CoSi2 (fluorite): adjusting share of Si replaced by Ge to reach a set mean nearest-neighbour distance

The question was at which share of Si replaced by Ge the mean nearest-neighbour distance of CoSi2 (fluorite) reaches 2.3773 Å, within 0.0060 Å. We answered it with PET-OMat-S calculations in UPET 0.3.1. Runs were only possible at 0, 25, 50, 75 and 100 %.

We started at 25 %, which gave 2.3594 Å. The value was below the target. Since the direction was not yet known, we tried 75 % next and got 2.4204 Å. A linear estimate from the last two runs gave about 40 %. At 50 %, the nearest available setting, the result was 2.3876 Å. Neither 25 % nor 50 % gave a result within the tolerance, although 2.3773 Å lay between their results and no setting exists between them. The nearer one was 50 %, at 2.3876 Å. Interpolating linearly gave roughly 41 % for the target.